Among 9 sheets that contain bromine, one with an electron affinity of 5.476 eV, to within 0.040 eV, is sought. Each candidate is calculated in turn with rVV10 in the unnamed plane-wave code. The table lists the mean nearest-neighbour distance of each candidate from earlier calculations.

| candidate | form | mean nearest-neighbour distance (Å) |
|---|---|---|
| NiBr2 | 3 layers | 2.5710 |
| GePbI2Br2 | 2 layers | 2.9873 |
| GeSnI2Br2 | 3 layers | 2.9746 |
| CrSBr | 2 layers | 2.4513 |
| PbBr2 | 2 layers | 3.0821 |
| BiBrO | 2 layers | 2.6517 |
| MoTe4Br | 2 layers | 2.8108 |
| NbBr2O | 2 layers | 2.2576 |
| Ge2BrN | single layer | 2.1999 |

For sheets that contain bromine, earlier results link the mean nearest-neighbour distance to the electron affinity: where the mean nearest-neighbour distance is larger, the electron affinity is mostly smaller. The choice of candidates follows this.

PbBr2 comes first and gives an electron affinity of 4.522 eV. Since the value is below the target, CrSBr is chosen for its smaller mean nearest-neighbour distance of 2.4513 Å. Its result is 5.462 eV. This crystal meets the target of 5.476 eV, so the search stops here.